**The density of crystals of space group P-6m2 and the search for a match**

There are 10 crystals of space group P-6m2 to choose from. We want one with a density of 3.873 g/cm³, give or take 0.400 g/cm³. Each candidate is calculated in turn with r2SCAN in the unnamed plane-wave code. We already know the mean atomic mass of all candidates. Here it is.

<table>
<tr><th>candidate</th><th>mean atomic mass (u)</th></tr>
<tr><td>Pd2Ir2SiGe</td><td>116.3</td></tr>
<tr><td>SrAlGe</td><td>62.4</td></tr>
<tr><td>Pb6TeSe5</td><td>147.1</td></tr>
<tr><td>TaAlW</td><td>130.6</td></tr>
<tr><td>La2GaNi8Cu</td><td>73.4</td></tr>
<tr><td>Ti4InGeC2</td><td>50.4</td></tr>
<tr><td>VTl2CS</td><td>100.8</td></tr>
<tr><td>Nb5C2N3</td><td>53.1</td></tr>
<tr><td>ZrHfC2</td><td>73.4</td></tr>
<tr><td>ScAlN2</td><td>25.0</td></tr>
</table>

Earlier results give a useful hint, at least for crystals of space group P-6m2. The mean atomic masses and densities mostly move together. So a candidate with a higher mean atomic mass likely has a higher density.

The search begins with TaAlW. The calculation gives 12.935 g/cm³.

Too high. ScAlN2 has a lower mean atomic mass, namely 25.0 u, so it comes next. It gives 3.548 g/cm³.

That matches the target of 3.873 g/cm³. The search ends here, after two runs.